For TaNbP4 (Cm), the strain along [100] under uniaxial stress is varied until the mean nearest-neighbour distance comes within 0.0007 Å of 2.4657 Å. All runs use PET-MAD-S 1.6 in UPET. No setting other than 0, +1.2, +2.4 and +3.6 % is open for a run.

At 0 %, the first result is 2.4544 Å. The value so far is too low. It is known that stretching a crystal usually moves its atoms apart. The next setting is therefore +2.4 %. It gives 2.4658 Å. This is within the tolerance of the target. The search ends.